The density of CdAu3 (Cu3Au type) as a function of pressure

The aim here is to find the pressure that gives CdAu3 (Cu3Au type) a density of 17.01 g/cm³, within 0.07 g/cm³. I ran the calculations with PBE in GPAW. The settings are limited to 0, 3, 6 and 12 GPa, so any run has to use one of them.

I started at 0 GPa, which gave 15.65 g/cm³. At this point the result was too low. It is known that pressure raises the density, and that told me which side to search on. The next setting was 6 GPa, with a result of 16.37 g/cm³. A straight line through the last two runs reaches the target at about 11.3 GPa. The nearest setting available is 12 GPa, and it gave 16.96 g/cm³. Since this lies within the tolerance, no further runs were needed. The search took three runs in total.